### Searching among crystals of space group I-4m2 for a target maximum zone-centre phonon frequency without LO shift

Among 8 crystals of space group I-4m2, we look for one with a maximum zone-centre phonon frequency without LO shift of 357.04 cm⁻¹, within 10.00 cm⁻¹. Each candidate is calculated in turn, using PET-MAD-S 1.6 in UPET. We already have the volume per atom for each candidate from previous calculations:

```json
[
  {"candidate": "Ga2InB2N5", "volume per atom (Å³)": 9.572},
  {"candidate": "ZrHf2TiN4", "volume per atom (Å³)": 11.326},
  {"candidate": "Al3Sb2As", "volume per atom (Å³)": 27.241},
  {"candidate": "Sn4Pb", "volume per atom (Å³)": 36.848},
  {"candidate": "ZnPb2Te3", "volume per atom (Å³)": 39.995},
  {"candidate": "RbCd2AsS", "volume per atom (Å³)": 31.760},
  {"candidate": "GaSnSbS4", "volume per atom (Å³)": 22.230},
  {"candidate": "In2CuSbS2", "volume per atom (Å³)": 25.317}
]
```

In earlier results for crystals of space group I-4m2, candidates with a larger volume per atom have mostly had a lower maximum zone-centre phonon frequency without LO shift, which points the search in a useful direction.

We start with ZnPb2Te3, whose maximum zone-centre phonon frequency without LO shift comes out as 164.91 cm⁻¹. The value is below the target, so we turn to a crystal with a smaller volume per atom. For RbCd2AsS, at 31.760 Å³, the result is 315.81 cm⁻¹. Fitting a straight line to the last two results gives a volume per atom of about 29.510 Å³ for the target. The best match left is Al3Sb2As, with 27.241 Å³, and it gives 350.45 cm⁻¹. The search is therefore over: this crystal meets the requirement.